**The volume per atom of AlGaAsN (R3m) as a function of biaxial strain in the (0001) plane**

For AlGaAsN (R3m), which biaxial strain in the (0001) plane brings the volume per atom to 16.30 Å³, give or take 0.03 Å³? We find out by running PET-OMAD-S in UPET. Keep in mind that the runs are limited to -0.75, 0, +0.75 and +1.5 %.

At 0 %, the first result is 16.46 Å³.

So far the result is too high. We know that stretching a crystal usually gives it more volume. That points us to -0.75 %, and this run gives 16.29 Å³.

That is within the tolerance, so the search ends here after two runs.

For exactly 16.30 Å³, interpolation between the runs gives about -0.706 %.